Here the question is which of 11 crystals with the wurtzite structure gives a band gap of 2.7 eV. A deviation of 0.1 eV is allowed. The band gap is calculated candidate by candidate, using LAK in VASP. The crystal structures were relaxed beforehand with PBE.

The mean atomic mass is already available for all candidates. The table gives it.

```
candidate  mean atomic mass (u)
BP                         20.9
ZnS                        48.7
AlN                        20.5
ZnO                        40.7
SiC                        20.0
InP                        72.9
AlP                        29.0
SiSn                       73.4
GaN                        41.9
SiGe                       50.4
CdAs                       93.7
```

Earlier results cover crystals with the wurtzite structure. In them, the band gap is mostly smaller where the mean atomic mass is higher. This helps decide which candidate to try. The first candidate is SiGe. Its band gap comes out at 1.1 eV. This lies below the target. A lower mean atomic mass should help. AlN is taken next, with a mean atomic mass of 20.5 u. The result is 5.2 eV. A linear estimate points to a mean atomic mass of roughly 38.7 u. Of the remaining crystals, ZnO is closest, with 40.7 u. The calculation gives 1.4 eV. A straight line through the last two results puts the target at a mean atomic mass of about 33.8 u. Among the crystals left, AlP comes nearest, at 29.0 u. It gives 2.7 eV. That is close enough to 2.7 eV. So this crystal is the answer. It took four runs.